Searching films that contain sulfur for one with the wanted electron affinity

To find a crystal with an electron affinity of 2.3 eV (within 0.1 eV) among 9 films that contain sulfur, I ran PBE calculations in VASP, one candidate after another.

The table below gives the band gap for each candidate, taken from earlier calculations.

```
candidate	crystal structure	film	band gap (eV)
Ga2CS(11-20)	R3m	5.3 Å	0.5
ZnS(11-20)	P6_3mc	5.8 Å	2.6
Na2S(010)	Pnma	6.5 Å	1.8
ScTlS2(11-20)	P6_3/mmc	5.7 Å	1.4
Pb2SeS(11-20)	P3m1	10.1 Å	1.5
CsRbGa2S4(100)	C2	7.1 Å	2.9
Mg2TeS(10-10)	–	7 Å, S at the surface	1.4
Ti3S2O4(001)	–	7 Å, S at the surface	1.1
NaYS2(11-20)	R-3m	6.0 Å	1.7
```

Earlier results for films that contain sulfur show that those with a larger band gap mostly have a smaller electron affinity, and I used that to guide the choice.

For NaYS2(11-20), the first candidate, the electron affinity came out as 2.9 eV.

With the result too high, I turned to Na2S(010), which has a larger band gap (1.8 eV), and obtained 2.3 eV.

This crystal fits the target, so no further candidates needed checking.